At which strain along [0001] under uniaxial stress does NbB2 (P6/mmm) attain a transverse strain of −0.524 %, within 0.050 %? The question was addressed by a series of r2SCAN calculations in the unnamed plane-wave code. Calculations are available only at -2, -1, +1 and +2 %.

The first setting tested was +1 %, giving −0.248 %.

It is known that a crystal that is stretched in one direction usually shrinks across it. Because the current value is too high, +2 % was chosen next, and it yielded −0.507 %.

The target of −0.524 % is thereby met within the tolerance, and the search was stopped.